Using PBEsol in Quantum ESPRESSO, we look for the strain along [0001] under uniaxial stress that brings the longitudinal speed of sound of ZnBeS2 (P3m1) to 6.51 km/s, within 0.01 km/s. We're limited here, because the only settings available for a run are -2, -1, 0, +1 and +2 %.

Our opening run at +2 % yields 6.42 km/s. An extreme setting was tried first, and its value is too low. The search therefore moves to the remaining side, starting with 0 %, which yields 6.48 km/s. From the last two runs, a straight line suggests about −1.0 %. So −1 % is next, being the nearest we have, and it comes out at 6.51 km/s. That result is within the tolerance, and the search ends.